Searching among single layers that contain selenium for a given effective hole mass

To find an effective hole mass of 3.125 mₑ, within 0.020 mₑ, among 9 single layers that contain selenium, we calculate the effective hole mass of single candidates in turn, with LDA in GPAW. The atomic positions and cell shapes come from an earlier relaxation with r2SCAN+D3(BJ). Earlier calculations have already provided the minimum direct gap for all candidates. They are collected in the following table.

```
candidate	minimum direct gap (eV)
BiSb3Te5Se	0.9
GaInSe2	1.5
MoSe2	1.5
Ga4TeSeS2	1.3
HfSe2	1.3
Zr2Se3S	0.5
HfPtSe2S2	0.9
Hf3Se5S	1.4
WMoSe4	1.5
```

Earlier results for single layers that contain selenium show that those with a larger minimum direct gap mostly have a larger effective hole mass. We use this to guide the choice. The search opens with Zr2Se3S. Its effective hole mass is 0.160 mₑ. The value lies below the target. Moving to a larger minimum direct gap, we calculate GaInSe2, whose minimum direct gap is 1.5 eV, and get 3.115 mₑ. This value is within the tolerance, so this crystal is the one we wanted.